We want the biaxial strain in its plane at which the band gap of ZrTiSnSe6 (single layer) comes to 0.456 eV, give or take 0.010 eV, and we are finding it with r2SCAN in the unnamed code. We can carry out the calculations at -1.2, 0, +1.2 and +2.4 %, and at no other settings.

Starting from +2.4 %, we get 0.679 eV. A value that is too high from the very end of the range narrows things down to one side. Our next run therefore used 0 %, and it returned 0.533 eV.

Drawing a straight line through the last two results puts the target near -1.3 %. We ran the closest available setting, -1.2 %, and got 0.449 eV. That result falls inside the tolerance, which completes the search.